Searching among crystals that contain rhenium for a set value of longitudinal speed of sound

The question is which of 12 crystals that contain rhenium has a longitudinal speed of sound of 5.57 km/s, within 0.08 km/s. The longitudinal speed of sound is calculated one candidate at a time with PBEsol in Quantum ESPRESSO 7.5.

The following table gives the mean atomic mass of all candidates. These values were available before the search.

```
candidate	mean atomic mass (u)
ReW (CsCl type)	185.03
V2ReW (Heusler)	117.98
TaRe2 (CdI2 type)	184.46
OsRe7 (P-6m2)	186.71
ReTeS (F-43m)	115.29
VRe (CsCl type)	118.58
ReSi (P2_13)	107.15
TiRe (CsCl type)	117.04
LiRePb2O6 (Fm-3m)	70.35
Os7Re (P-6m2)	189.73
NaReO4 (I4_1/a)	45.53
Ti2FeRe (P4/mmm)	84.45
```

The choice of candidates follows a trend seen in earlier results for crystals that contain rhenium. In these, a higher mean atomic mass usually comes with a higher longitudinal speed of sound.

The first candidate is VRe. Its longitudinal speed of sound comes out as 5.92 km/s.

The result exceeds the target. So we choose ReSi, whose mean atomic mass is lower at 107.15 u. Its result is 5.58 km/s.

The tolerance is met by this crystal. The search took two runs in total.